Value of the biaxial strain in the (0001) plane for a chosen volume per atom in SiGe5N8 (R-3m)

The task is to find the biaxial strain in the (0001) plane at which SiGe5N8 (R-3m) has a volume per atom of 9.48 Å³, within 0.02 Å³, using PET-OMat-S in UPET. Calculations are available only at the following settings: -2.4, -1.6, -0.8 and 0 %.

The search begins at 0 %, with a result of 9.91 Å³. Because stretching a crystal usually gives it more volume and the value so far is too high, -1.6 % is the setting to try next. It gives 9.62 Å³. By a linear estimate, the target lies at about -2.37 %. The next run uses the nearest available setting, -2.4 %, and gives 9.49 Å³. With this value inside the tolerance, the search is complete after three runs.